### Search over biaxial strain in the (0001) plane for a prescribed mean nearest-neighbour distance of Ga2CuSiN4 (P-6m2)

Using MACE with MACE-MPA-0, we determined which biaxial strain in the (0001) plane brings the mean nearest-neighbour distance of Ga2CuSiN4 (P-6m2) to 1.9042 Å, allowing a deviation of 0.0010 Å. Runs are available at 0, +0.75, +1.5 and +2.25 % and at no other settings.

We began at 0 %, which yields 1.8918 Å. Given that stretching a crystal usually moves its atoms apart, and that the value found so far is too low, the search continues at +0.75 %. The result there is 1.9043 Å. With the target of 1.9042 Å now matched within the tolerance, the search ends after two runs.